**Search for a target net spin moment per atom among films with (110) faces that contain palladium**

To find which of 14 films with (110) faces that contain palladium reaches a net spin moment per atom of 1.38 μB to within 0.05 μB, candidates were calculated in turn using PBE as implemented in VASP 6.6.1.

The table below lists the candidates together with their density of states near the Fermi level, taken from earlier calculations.

| candidate | crystal structure | film | DOS within 0.2 eV of the Fermi level (states/eV per atom) |
|---|---|---|---|
| Co2PdPt(110) | Pmmm | 8.7 Å | 1.3 |
| FeCoPd2(110) | Pmmm | 8.8 Å | 1.0 |
| NiPdPt2(110) | Pmmm | 8.9 Å | 1.7 |
| Ni5Pd2(110) | – | 9 Å, Pd at the surface | 1.6 |
| Fe2PdPt(110) | Pmmm | 4.4 Å | 0.9 |
| FeCo2Pd(110) | P4mm | 5.6 Å | 1.0 |
| FePd3(110) | Pmmm | 8.9 Å | 0.8 |
| MnCoPd2(110) | Pmmm | 6.7 Å | 1.0 |
| NiAg2Pd(110) | Pmmm | 6.9 Å | 1.0 |
| Co2Pd(110) | I4/mmm | 5.6 Å | 1.1 |
| Ni3Pd2(110) | I4/mmm | 5.7 Å | 1.7 |
| Co2Pd7(110) | – | 12 Å, Co at the surface | 1.6 |
| MnCoNiPd(110) | Pmm2 | 6.5 Å | 0.9 |
| MnAlNiPd(110) | P4mm | 4.2 Å | 0.6 |

In earlier results for films with (110) faces that contain palladium, the net spin moment per atom mostly falls as the density of states near the Fermi level rises, and this relation guided which candidate came next.

The search begins with FeCo2Pd(110), which gives 1.71 μB. As the value is above the target, Co2PdPt(110) is chosen next for its higher density of states near the Fermi level of 1.3 states/eV per atom, and it gives 1.16 μB. The straight line connecting the two most recent results reaches the target at a density of states near the Fermi level of about 1.2 states/eV per atom, so Co2Pd(110), with 1.1 states/eV per atom, is calculated next. It gives 1.35 μB. Its result meets the target of 1.38 μB within the tolerance, which identifies it as the crystal sought.